### Matching a target density within crystals that contain selenium

Among 14 crystals that contain selenium, I look for one whose density is 3.55 g/cm³ within 0.10 g/cm³. Each candidate gets its own PBEsol calculation in the unnamed code. The table below lists the mean atomic mass of each candidate, which is already known.

| candidate | mean atomic mass (u) |
|---|---|
| MgCdSeS (Cm) | 61.9 |
| Ca3SiSe (Imma) | 45.5 |
| GeSb2Te2Se2 (R-3m) | 104.2 |
| NaLiSe2 (P-6m2) | 47.0 |
| GaAg2BTe2Se2 (C2) | 88.7 |
| PdSe (P4_2/mmc) | 92.7 |
| GeSe2 (C222_1) | 76.9 |
| Ga4Te3Se3 (Pm) | 89.9 |
| Ge2Pb2Te3Se (Pmmm) | 127.7 |
| Zn4CdSe2S3 (R3m) | 62.8 |
| GaAg2BTeSe3 (P1) | 82.6 |
| AlAgSe2 (I-42d) | 73.2 |
| Nb4SeS3 (P-6m2) | 68.3 |
| Si3GeAs4SeO (P1) | 55.2 |

In earlier results for crystals that contain selenium, the density was mostly higher when the mean atomic mass was higher. This guides the search. I start with Ga4Te3Se3, which gives 5.32 g/cm³. That is too high, so I take a crystal with a lower mean atomic mass next: Zn4CdSe2S3, whose mean atomic mass is 62.8 u. It gives 4.85 g/cm³. Above the target. A crystal with a lower mean atomic mass comes next, Ca3SiSe with 45.5 u, giving 2.53 g/cm³. Linear estimate from the last two runs: a mean atomic mass of about 53.1 u. Of those left, Si3GeAs4SeO (55.2 u) is nearest and gives 3.99 g/cm³. A linear estimate from the last two results gives a mean atomic mass of roughly 52.3 u. The closest remaining candidate is NaLiSe2 (47.0 u), which yields 3.56 g/cm³. The result lies within the tolerance, so this crystal is the one sought.